**Finding the biaxial strain in the (001) plane that gives AuPdSn8 (C222) its wanted mean nearest-neighbour distance**

At which biaxial strain in the (001) plane does the mean nearest-neighbour distance of AuPdSn8 (C222) reach 2.8307 Å, within 0.0010 Å? Calculations with PBE in GPAW answer this. The available runs use -2, -1, 0, +1 and +2 %, and nothing lies in between.

Starting at 0 %, we find 2.8367 Å. So far the value is too high. We know that stretching a crystal usually moves its atoms apart. This points to −1 % as the next setting, and it yields 2.8304 Å. This lies within the tolerance, so the search stops after two runs.